The question is which of 12 crystals that contain vanadium has a Debye temperature of 655.2 K, within 20.0 K. The Debye temperature is calculated one candidate at a time with r2SCAN in the unnamed code. The volume per atom of each candidate is known from earlier calculations. The values are listed below.

\begin{tabular}{lrr}
\hline
candidate & structure & volume per atom (Å³) \\
\hline
NbVO4 & Pmn2\_1 & 12.2 \\
Nb2VNi & Ama2 & 15.0 \\
TaVN & P4/nmm & 11.5 \\
K2TaVO6 & Fm-3m & 11.8 \\
Ta2VN3 & P-6m2 & 10.1 \\
TaVB4 & Pmma & 8.5 \\
Nb5VNi2 & P-4m2 & 15.7 \\
Hf2VCN2 & P3m1 & 10.9 \\
VFeSb & half-Heusler & 15.9 \\
V2WCN2 & P3m1 & 9.2 \\
HfVWC2 & R3m & 12.0 \\
Ta2NbVC2 & P3m1 & 13.2 \\
\hline
\end{tabular}

Earlier results indicate a rule for crystals that contain vanadium. Those with a larger volume per atom mostly show a lower Debye temperature. The search relies on this rule. First, Ta2NbVC2 is calculated. The result is 479.8 K. The value is below the target. The next candidate needs a smaller volume per atom. Ta2VN3 has 10.1 Å³ and gives 686.4 K. A straight line through the last two results puts the target at a volume per atom of about 10.6 Å³. Of the crystals left, Hf2VCN2 comes nearest with 10.9 Å³, and it gives 581.2 K. After three runs, the screening stops without a suitable crystal. The wanted volume per atom should lie between 10.1 Å³ and 10.9 Å³, given the results and the rule that guided the search. No candidate left to try falls inside this window. The nearest value came from Ta2VN3, with 686.4 K.